The task is to find the pressure at which the volume per atom of H4CSN2 (P2_1/c) reaches 10.42 Å³, within 0.10 Å³, using r2SCAN+D3(BJ) calculations in the unnamed plane-wave code. Runs are possible at 0, 2, 4 and 8 GPa only, so the answer has to be one of these settings.

A first run is made at 0 GPa and gives 11.48 Å³.
With the value too high, the choice of the next setting follows from the fact that pressure lowers the volume per atom. It is 4 GPa, with a result of 9.66 Å³.
The last two runs, joined by a straight line, point to about 2.3 GPa. The run is made at 2 GPa, the nearest available setting, with a result of 10.36 Å³.
Here the target of 10.42 Å³ is met within the tolerance, after three runs in total.